We want to find, among 12 crystals of two elements, one with a mean nearest-neighbour distance of 2.541 Å (within 0.030 Å). Each candidate is calculated in turn using rev-vdW-DF2 in VASP. For each candidate, the known mean atomic mass is given in the following table.

```
candidate         mean atomic mass (u)
NiI2 (CdI2 type)                   104
ZnCu (CsCl type)                    64
ZrCl4 (P2/c)                        47
BTe (R-3m)                          69
CaO (rock salt)                     28
CoBr2 (C2/m)                        73
BTe (P-3m1)                         69
HfCl3 (R-3)                         71
TiTe3 (P2_1/m)                     108
CuRu5 (P-6m2)                       95
MoN (P6_3/mmc)                      55
BP (P-6m2)                          21
```

Earlier results for crystals of two elements suggest that a higher mean atomic mass usually goes with a larger mean nearest-neighbour distance, and we use that to guide the choice.

For the first calculation I took MoN. The result is 2.160 Å. That falls short, so the next candidate is CuRu5, with a higher mean atomic mass of 95 u. Its result is 2.613 Å. The value is above the target. A crystal with a lower mean atomic mass is needed, so I took CoBr2 (mean atomic mass of 73 u), and it gives 2.544 Å. That is within tolerance, so this crystal is the answer to the search.